Our question is simple to state: what share of N replaced by C brings the lattice parameter c of Ta3NbN4O4 (Cm) to 6.788 Å, to within 0.002 Å? Calculations with PBE in VASP 6.6.1 will tell us. Runs are available at 0, 8.33, 12.5 and 25 % and at no other settings.

Our starting point is 0 %, which gives 6.766 Å.

The value from the first run, made at the end of the range, is too low. The remaining settings all lie on one side, so 12.5 % comes next. It yields 6.788 Å.

This is within the tolerance of the target, so the search ends here after two runs.